Determination of the share of Cl replaced by Br at which TiCdCl6 (single layer) attains a target formation energy

For TiCdCl6 (single layer), the share of Cl replaced by Br giving a formation energy of −1.40 eV/atom, with a tolerance of 0.01 eV/atom, was searched for. The calculations were carried out at the AM05 level using SIESTA 5.4.2. The accessible settings are restricted to 0, 16.7, 50, 83.3 and 100 %, and no runs are possible at any other value.

The search was started at 16.7 %. The result was −1.36 eV/atom.

The first value lies above the target. To establish which way to proceed, a second run was carried out at 0 %. The result was −1.40 eV/atom.

This lies within the tolerance, and the search is ended.